We search 14 films that contain gallium for an ionisation energy of 5.215 eV, within 0.040 eV. Each candidate needs its own calculation. These use PBEsol in VASP. The table below lists the mean nearest-neighbour distance of each candidate from earlier calculations.

```
candidate           crystal structure   film  mean nearest-neighbour distance (Å)
Ga2AsN(100)                    Pmn2_1  5.4 Å                                 2.04
ZnGaPS(11-20)                     R3m  7.6 Å                                 2.30
Ga6As5P(010)                       Cm  6.0 Å                                 2.41
Al3Ga2SbAs4(11-20)                R3m  8.2 Å                                 2.46
Al2GaAsP2(010)                   Imm2  3.9 Å                                 2.32
ScGaHgO4(11-20)                   R3m  8.3 Å                                 1.98
AlGa5P6(010)                       Cm  5.8 Å                                 2.34
Al2Ga3SbAs4(11-20)                R3m  6.1 Å                                 2.47
NbGaO4(110)                      C2/m  7.2 Å                                 1.84
Al2GaN3(010)                     Imm2  4.7 Å                                 1.83
AlGaPN(11-20)                    P3m1  7.0 Å                                 1.97
AlGaSbP(11-20)                   P3m1  4.1 Å                                 2.38
AlGaIn3P5(010)                   Imm2  6.0 Å                                 2.43
Ga4InSb4P(010)                     Cm  6.4 Å                                 2.55
```

Among films that contain gallium, a larger mean nearest-neighbour distance mostly goes with a lower ionisation energy. This is known from earlier results. It guides the choice of candidates.

We start with AlGaPN(11-20). The result is 5.353 eV. The last result is too high. We therefore try Ga2AsN(100), whose mean nearest-neighbour distance of 2.04 Å is larger. This gives 5.237 eV. The result is close enough to the target. This crystal is the answer.